**Searching among crystals that contain cadmium for a particular bulk modulus**

I had 13 crystals that contain cadmium and wanted one with a bulk modulus of 37 GPa, give or take 4 GPa. Using MACE-MPA-0 in MACE, I calculated the bulk modulus for one candidate after another. Here is the formation energy of each candidate, as found in earlier calculations.

| candidate | structure | formation energy (eV/atom) |
|---|---|---|
| SrCaCd4Sb4 | C2/m | -0.49 |
| Zn2CdO3 | P3m1 | -1.39 |
| Cd6SeS5 | P3m1 | -0.64 |
| CdPtPb | half-Heusler | -0.22 |
| CdCuGeO4 | Pmc2_1 | -1.24 |
| Cd3Se2S | I-4m2 | -0.64 |
| CsNaCd8As6 | Pmmm | -0.20 |
| Mg9ZnCd2O12 | C2/m | -2.40 |
| Cd3SeS2 | P-3m1 | -0.50 |
| ZnCd2Te3 | P3m1 | -0.48 |
| Zn2CdTe3 | Cmc2_1 | -0.49 |
| Cd2Sb2O7 | Fd-3m | -1.51 |
| Mg6ZnCdSe8 | C2/m | -1.03 |

Earlier results offer a useful hint for crystals that contain cadmium. Those with a higher formation energy mostly have a lower bulk modulus, so I chose with that in mind.

The first candidate is Cd6SeS5, and its bulk modulus comes out as 49 GPa. The value is too high, so the next candidate has a higher formation energy: ZnCd2Te3, at -0.48 eV/atom, giving 37 GPa. This is the crystal I was looking for, and the search ends after two runs.